# A wanted band gap among crystals of three elements

The aim is to find, among 12 crystals of three elements, one with a band gap of 0.987 eV, to within 0.100 eV. Candidates are calculated one after another with HSE06@PBE, using GPAW. All structures used here come from an earlier relaxation with r2SCAN.

Below, the candidates are listed with their known mean atomic masses.

| candidate | structure | mean atomic mass (u) |
|---|---|---|
| Ge2Bi2S5 | Cm | 80.4 |
| Cs2TeBr6 | Fm-3m | 97.0 |
| CaGa2Te4 | Cccm | 98.6 |
| K3AuO | Pm-3m | 66.1 |
| InAgS2 | I-42d | 71.7 |
| CaInBr3 | Pnma | 78.9 |
| SnCO4 | P321 | 32.5 |
| Zn6Te5S | P-4m2 | 88.5 |
| PbZrO3 | Pbam | 69.3 |
| InPS4 | I-4 | 45.7 |
| La2Zr2O7 | Fd-3m | 52.0 |
| Mg6Se5S | Cm | 47.7 |

Among crystals of three elements, a higher mean atomic mass has mostly gone with a smaller band gap in earlier results. The search uses this to pick candidates.

The first candidate is K3AuO, with a band gap of 1.867 eV.

That is above the target, so the next candidate has a higher mean atomic mass: CaInBr3, at 78.9 u. It gives 3.196 eV.

CaInBr3 does not follow the rule of thumb: its result is further from the target. Other factors besides mean atomic mass play a part, so we go on. Since the value lies above the target, we take CaGa2Te4, whose mean atomic mass is higher at 98.6 u. Its result is 0.939 eV.

CaGa2Te4 meets the target with 0.939 eV, after three runs.